### Searching crystals that contain phosphorus for a target density

Among 9 crystals that contain phosphorus, the aim is to find one whose density equals 2.560 g/cm³ to within 0.200 g/cm³. Candidates are calculated one after another with PET-OMAD-S in UPET.

The candidates and their known mean atomic mass are listed in the table below.

| candidate | mean atomic mass (u) |
|---|---|
| Al6AsP5 (P3m1) | 33 |
| AlGa2P3 (I-4m2) | 43 |
| Li4Zn4P3N (P-43m) | 33 |
| Nb8As5P3 (P1) | 76 |
| Ga2SbAs2P (Cm) | 74 |
| In2AsP (Ima2) | 84 |
| YMg2PC (P4mm) | 36 |
| TaNb2P3 (I4/mmm) | 77 |
| SnPN3 (Amm2) | 38 |

The choice of candidates is guided by earlier results for crystals that contain phosphorus, in which a higher mean atomic mass mostly coincides with a higher density.

The first candidate is YMg2PC, with a density of 3.371 g/cm³.

To bring the value down, the next candidate is Al6AsP5, with a lower mean atomic mass of 33 u. Its result is 2.600 g/cm³.

With this result the search for a crystal matching 2.560 g/cm³ is complete.